Among 9 crystals that contain rubidium, one with a density of 5.217 g/cm³, within 0.080 g/cm³, is sought. Candidates are calculated one at a time with PBE in the unnamed plane-wave code. For all candidates the mean atomic mass is known beforehand:

```
candidate  structure  mean atomic mass (u)
RbGeN         P4/mmm                  57.4
Rb3NaO2         Cmmm                  51.9
Rb3NaO2       I4/mmm                  51.9
Rb2Si2B       I4/mmm                  47.6
Rb2Sb         P4/nmm                  97.6
RbTlS           Immm                 107.3
RbTe4          P-6c2                 119.2
Rb2H3           R-3m                  34.8
Rb3NaH         Pm-3m                  56.1
```

For crystals that contain rubidium, earlier results link a higher mean atomic mass to a higher density in most cases, which guides the choice of candidate. For Rb3NaO2 (Cmmm), the first candidate, the density is 2.976 g/cm³. The value is too low, so RbTe4 is tried next for its higher mean atomic mass of 119.2 u. It gives 5.226 g/cm³. This is the crystal that was looked for, and the search ends.